The task is to find, among 10 crystals of space group Pn-3m, one whose volume per atom is 38.814 Å³ within 0.800 Å³. Calculations use PBE in the unnamed code, one crystal at a time. Known mean atomic masses of the candidates:

```
candidate  mean atomic mass (u)
CO2                          15
Y2Ga                         83
Sb2S                         92
KI2                          98
Ba2O                         97
Mg2C                         20
Y2N                          64
RuS2                         55
Si2Se                        45
TiTa2                       137
```

Earlier results show a pattern for crystals of space group Pn-3m. Those with a higher mean atomic mass mostly also have a larger volume per atom, which guides the next pick. The first candidate is CO2. Its volume per atom comes out at 6.045 Å³. Too low, so next is Y2Ga, with its higher mean atomic mass (83 u). It comes out at 38.842 Å³. With this result the search is complete: this crystal meets 38.814 Å³.